The target is a mean nearest-neighbour distance of 2.5394 Å for ZrSiS (P4/nmm), to within 0.0010 Å. Runs with PET-OMAD-S in UPET at different values of the thickness of a film with (100) faces are used to locate it. The calculations are restricted to the following settings: 5.3, 8.9, 12.4 and 16 Å.

The first run, at 16 Å, gives 2.5541 Å. With the first run at the extreme setting and its value too high, there is no room to move outward. The search proceeds with 8.9 Å and obtains 2.5395 Å. This is within the tolerance of the target, so the search ends here.